For Ba3Nb2PbO9 (P6_3/mmc), the task is to tune the biaxial strain in the (0001) plane until the volume per atom is 16.41 Å³, within 0.02 Å³. Each setting is calculated with PET-OMAD-S in UPET. The setup allows runs at -1, -0.5, 0, +0.5 and +1 % only, and nothing in between.

Our first calculation was done at +1 %. It gives 16.74 Å³. Our current value was too high. Physics helps here: stretching a crystal usually gives it more volume. That fixes the side of the next setting, +0.5 %, and the run there gave 16.64 Å³. A straight line through the last two runs reaches the target at about −0.65 %. The nearest setting available is −0.5 %, and it gives 16.42 Å³. This result is inside the tolerance, so the search is complete.